The task here is to pick out, from 11 crystals that contain palladium, one with a density of states near the Fermi level of 0.61 states/eV per atom to within 0.03 states/eV per atom. The density of states near the Fermi level is calculated one crystal after another, using PBEsol in VASP. We already have the volume per atom for all candidates from earlier calculations:

```
candidate             volume per atom (Å³)
MnNiPdGe (F-43m)                    13.111
CuPd5As2P2 (Fmm2)                   17.407
Fe5Co2PdPt2 (P4/mmm)                12.375
PdIrSi (P-62m)                      13.986
CoNi6Pd (P4/mmm)                    10.960
CoPdSn2 (P-3m1)                     18.020
MnCoNiPd (Pmmm)                     11.967
Co3PdB2 (Fmm2)                       9.193
Mg4CdPdAs4 (Pm)                     20.358
Al3InPd2 (Fmm2)                     16.899
VPd4Ge (P-6m2)                      14.463
```

Among crystals that contain palladium, a larger volume per atom has mostly gone with a lower density of states near the Fermi level in earlier results, so the search uses that as a guide. Starting with Fe5Co2PdPt2, the calculated density of states near the Fermi level is 0.75 states/eV per atom. Too high. Going to a larger volume per atom, I picked PdIrSi (13.986 Å³), which gives 0.65 states/eV per atom. A linear estimate from the two most recent results suggests a volume per atom of approximately 14.630 Å³. The nearest remaining candidate is VPd4Ge, with 14.463 Å³, which yields 0.97 states/eV per atom. With VPd4Ge, the result moved off target despite its volume per atom. The search goes on. Since the value is too high, we choose CuPd5As2P2, whose volume per atom is larger, at 17.407 Å³. Its result is 0.61 states/eV per atom. That matches the target of 0.61 states/eV per atom, and the search is done after four runs.